Target minimum direct gap for MgO (rock salt): search over pressure

At which pressure does the minimum direct gap of MgO (rock salt) reach 5.84 eV, within 0.03 eV? Calculations with r2SCAN in VASP 6.6.1 answer this. Runs are possible only at 0, 3, 6 and 9 GPa.

Starting at 9 GPa, the result is 6.23 eV.

The first run used an end of the available range and gave a value above the target. Only settings on one side remain, so 6 GPa is run next. It gives 6.07 eV.

From a straight line through the last two results, the target lies near 1.7 GPa. At 3 GPa, the closest available setting, the result is 5.90 eV.

The direction was right but the step too short. Going further, to 0 GPa, gives 5.73 eV.

The results for 0 GPa and 3 GPa bracket 5.84 eV, and no setting lies between them. Both miss the tolerance. 3 GPa is the closer, at 5.90 eV. A straight line through the two results crosses the target at about 1.9 GPa.